The aim is a crystal with a band gap of 4.9 eV, within 0.2 eV, chosen from 12 crystals of space group R3m that contain oxygen. Candidates are calculated one by one with rSCAN in VASP. For the structures I relied on a prior relaxation with PBEsol, a separate method from the one behind these numbers. What I have to start with is the mean atomic mass of each candidate, listed below.

```json
[
  {"candidate": "Al2O3", "mean atomic mass (u)": 20.4},
  {"candidate": "GeSnCO", "mean atomic mass (u)": 54.8},
  {"candidate": "MgScGaO4", "mean atomic mass (u)": 29.0},
  {"candidate": "ZrTiGe2O6", "mean atomic mass (u)": 38.0},
  {"candidate": "MnNiAs2O6", "mean atomic mass (u)": 35.9},
  {"candidate": "ZrTiPb2O6", "mean atomic mass (u)": 64.9},
  {"candidate": "ZrTiSn2O6", "mean atomic mass (u)": 47.3},
  {"candidate": "Ba3Mn2IrO9", "mean atomic mass (u)": 57.2},
  {"candidate": "NiAsO3", "mean atomic mass (u)": 36.3},
  {"candidate": "HfSnNO", "mean atomic mass (u)": 81.8},
  {"candidate": "Mg2Zn2CdO5", "mean atomic mass (u)": 37.2},
  {"candidate": "Zn2In2CdO6", "mean atomic mass (u)": 51.7}
]
```

Earlier results for crystals of space group R3m that contain oxygen show that those with a higher mean atomic mass mostly have a smaller band gap. I use this to guide my choice.

1. My first choice is ZrTiPb2O6, with a result of 2.9 eV.
2. The result is too low. The next candidate should have a lower mean atomic mass, so I take ZrTiSn2O6, with 47.3 u, and obtain 2.3 eV.
3. Contrary to what the rule of thumb suggests, ZrTiSn2O6 is further from the target than before. The mean atomic mass alone does not settle the matter, so I go on. Since the value lies below the target, I choose a crystal with a lower mean atomic mass. This is Al2O3 (20.4 u), which gives 4.9 eV.

That meets the target 4.9 eV within the tolerance, so the search ends with this crystal.